## A search of crystals of space group P-3m1 for a chosen effective electron mass

Calculations with PBE in VASP are used, one candidate at a time, to find which of 13 crystals of space group P-3m1 reaches an effective electron mass of 3.419 mₑ, allowing 0.070 mₑ.

For each candidate the band gap is already known from earlier calculations, and these values are collected in the following table.

| candidate | band gap (eV) |
|---|---|
| Mg3SO2 | 0.494 |
| LaLuSc2O6 | 3.111 |
| Ca2Li2Mg2O5 | 4.018 |
| Cs4InTl3I8 | 2.564 |
| Rb2ZrF6 | 6.863 |
| SrZrAl2O6 | 2.308 |
| Ag3Br2Cl | 0.727 |
| CsLiI2 | 3.500 |
| Zr2HfGe3O9 | 1.930 |
| ScInN2 | 0.712 |
| CsNaI2 | 3.536 |
| Ba2SrSn3O9 | 0.527 |
| CsKI2 | 3.764 |

Within crystals of space group P-3m1, previous results suggest that a larger band gap usually comes with a larger effective electron mass, so the band gap serves as a guide.

Starting with Ba2SrSn3O9, the calculation gives 0.140 mₑ. As the result is too low, the search moves to a larger band gap and takes Rb2ZrF6 (6.863 eV), which comes out at 3.403 mₑ. This meets the target of 3.419 mₑ within the tolerance, so this crystal is the match, after two runs.